We want to find the strain along [001] under uniaxial stress at which the mean nearest-neighbour distance of BaZrN2 (P4/nmm) reaches 2.263 Å, within 0.003 Å. We answer this with calculations using HSE06 in VASP. The runs are limited to -1.5, 0, +1.5 and +3 %.

The first result, at 0 %, is 2.230 Å. It is known that stretching a crystal usually moves its atoms apart. The current value is too low, so the next setting was +1.5 %. This run gave 2.247 Å. The last two runs give a linear estimate of about +2.9 %. The nearest available setting is +3 %. It gives 2.265 Å. So the target of 2.263 Å is met within the tolerance. It took three runs.